To find the strain along [0001] under uniaxial stress at which the mean nearest-neighbour distance of TaW2N3 (P-6m2) comes to 2.2101 Å (within 0.0007 Å), I did a series of CHGNet 0.3.0 calculations with the chgnet package. Keep in mind that the calculations can only be done at -1, 0, +1 and +2 %.

First I tried -1 % and got 2.2072 Å. With the current value too low, and given that stretching a crystal usually moves its atoms apart, the sensible next step was +1 %. It produced 2.2148 Å. A linear estimate from the last two runs gives about -0.2 %. Running at 0 %, the nearest setting available, gave 2.2100 Å. With that, the target of 2.2101 Å is met within the tolerance, and the search is done.